To see at which pressure InCuO2 (P4mm) attains a volume per atom of 10.881 Å³, within 0.050 Å³, we run a sequence of calculations with PBEsol in VASP 6.6.1. We should keep in mind that runs can only be made at the following settings: 0, 3, 9 and 12 GPa.

We begin at 0 GPa and obtain 11.913 Å³. The value so far is too high. Since pressure lowers the volume per atom, the next setting should lie on the side this indicates, and so we take 3 GPa, which gives 11.460 Å³.

From a linear estimate based on the last two runs, the target should lie near 6.8 GPa. The run at 9 GPa, as close as the settings allow, gives 11.029 Å³. The straight line through the two most recent results crosses the target close to 11.1 GPa. So we run at 12 GPa, the nearest setting, and get 10.851 Å³. That lies within the tolerance of the target, so the search ends here.